## Finding a crystal with the right elastic constant C44 among crystals of space group I4/mmm that contain silver

The task is to find, among 12 crystals of space group I4/mmm that contain silver, a crystal with an elastic constant C44 of 45 GPa, to within 1 GPa, calculating one candidate at a time with EAM in LAMMPS 22 Jul 2025. To start with, this is the mean nearest-neighbour distance of each candidate from earlier calculations:

```
candidate,mean nearest-neighbour distance (Å)
Co3Ag,2.631
Al3Ag,2.868
Co2NiAg,2.627
Ag3Au5,2.855
Ag5Pd3,2.819
CoCu2Ag,2.649
Cu2AgAu,2.703
Co2Ag,2.552
Co4Cu3Ag,2.543
AgPd3,2.778
CuAg3,2.829
Ag5Au4,2.827
```

For crystals of space group I4/mmm that contain silver, earlier results show that the mean nearest-neighbour distance and the elastic constant C44 mostly move in opposite directions, with a larger mean nearest-neighbour distance going along with a lower elastic constant C44, and that guides the search. Our first pick is Co4Cu3Ag. It comes out at 72 GPa. The result is too high, so a crystal with a larger mean nearest-neighbour distance comes next: Ag5Pd3, with a mean nearest-neighbour distance of 2.819 Å. It gives 56 GPa. The value lies above the target. A crystal with a larger mean nearest-neighbour distance should help, so Al3Ag (2.868 Å) is next, giving 32 GPa. The linear estimate from the last two results is a mean nearest-neighbour distance of about 2.841 Å. Of those left, CuAg3 is nearest, with 2.829 Å, and it comes out at 55 GPa. A straight line through the last two results puts the target at a mean nearest-neighbour distance of about 2.846 Å. Among the candidates left, Ag3Au5 comes nearest with 2.855 Å, and it gives 49 GPa. So here is where the search ends up. Going by the results so far and the rule we used to steer it, the crystal we want should have its mean nearest-neighbour distance somewhere between 2.855 Å and 2.868 Å, but none of the untried candidates falls in that window. After five runs, the closest we got was the value of Ag3Au5, at 49 GPa.